### Setting the mean nearest-neighbour distance of HfWS5 (I4mm) through the choice of pressure

We look for the pressure that brings the mean nearest-neighbour distance of HfWS5 (I4mm) to 2.252 Å, to within 0.002 Å, with WC calculations run in SIESTA. Calculations are limited to the settings 0, 1, 2 and 3 GPa.

The run at 0 GPa comes first and returns 2.282 Å. The current result is too high. Because pressure usually brings the atoms closer together, the step goes to 1 GPa. It gives 2.271 Å. A straight line through the last two runs reaches the target near 2.7 GPa. The nearest available setting is 3 GPa, which gives 2.252 Å. That meets the target 2.252 Å within the tolerance. Search complete after three runs.